## Picking one of the crystals that contain silver by its elastic constant C12

The task is to find, among 11 crystals that contain silver, a crystal whose elastic constant C12 is 88.5 GPa within 3.0 GPa. The calculations use PET-MAD-S 1.6 in UPET. They are done one candidate at a time.

Earlier calculations give the formation energy of each candidate. The table lists these values.

| candidate | formation energy (eV/atom) |
|---|---|
| KAgI2 (P-3m1) | −1.078 |
| YScAg2H8 (I-4) | −0.246 |
| ZnAg (CsCl type) | −0.043 |
| NaAlAg3 (P6/mmm) | −0.030 |
| YAgSi (P-62m) | −0.650 |
| Al3Ag (Cu3Au type) | 0.012 |
| NaAgSe (P4/nmm) | −0.750 |
| Al3CuAg (P3m1) | −0.050 |
| V4Ag5 (I4/mmm) | 0.233 |
| Li4AgBr5 (I4/mmm) | −1.579 |
| AlCu2Ag (R-3m) | −0.065 |

Earlier results for crystals that contain silver show a trend. Those with a higher formation energy mostly have a higher elastic constant C12. We use this to guide the choice.

1. First candidate: V4Ag5, with an elastic constant C12 of 126.8 GPa.
2. Above the target, so we move to a lower formation energy. YScAg2H8 (−0.246 eV/atom) yields 67.4 GPa.
3. Drawing a straight line through the last two results gives about −0.076 eV/atom for the formation energy. Of those left, AlCu2Ag (−0.065 eV/atom) is nearest: 88.3 GPa.

This crystal is the one sought. The search took three runs.